At what pressure does LuAuGe (P6_3mc) reach a lattice parameter c of 6.6949 Å, within 0.0200 Å? I addressed this with a series of PBEsol calculations in VASP 6.6.1. Calculations can be carried out only at the following settings: 0, 4, 8 and 12 GPa.

The initial calculation at 0 GPa resulted in 7.0223 Å. It is known that pressure usually shortens the lattice parameters. As my value so far was too high, I moved to 4 GPa, where the calculation gave 6.8995 Å. The last two runs, joined by a straight line, point to about 10.7 GPa. At 12 GPa, the closest available setting, I obtained 6.7019 Å. With this value inside the tolerance, I stopped the search after three runs in total.